The aim here is to find the biaxial strain in the (001) plane at which the mean nearest-neighbour distance of ZnSn3O4 (Pmm2) reaches 2.1119 Å, to within 0.0007 Å. This was done with calculations using MACE-MPA-0+D3(BJ) in MACE 0.3.16. The calculations were limited to the settings -2.25, -1.5, -0.75 and 0 %. Any answer therefore refers to one of these values rather than to a point in between.

A first run was made at -2.25 %, and the result is 2.1031 Å. It is known that stretching a crystal usually moves its atoms apart. As the result up to this point was too low, this pointed towards -1.5 %, which gave 2.1079 Å. A straight line through the last two runs reaches the target at about -0.87 %. The nearest available setting is -0.75 %, which gives 2.1123 Å. This is within the tolerance, so the search ended here.